At what biaxial strain in the (110) plane does the mean nearest-neighbour distance of FeSi (P2_13) come to 2.2356 Å, within 0.0040 Å? This is answered by calculations with N12, carried out in VASP 6.6.1. Within this data set, results can only be looked up at -4.5, -3, -1.5 and 0 %.

The first run, at -3 %, gives 2.2269 Å.

At this point the value is too low. The search continues on the side given by the fact that stretching a crystal usually moves its atoms apart, which leads to -1.5 % and a result of 2.2479 Å. No available setting gives a result close enough to 2.2356 Å. The target lies between the results of two neighbouring settings, -3 % and -1.5 %, and neither is within the tolerance. -3 % comes closest, with 2.2269 Å. On a straight line between the two results, the target falls at about -2.4 %.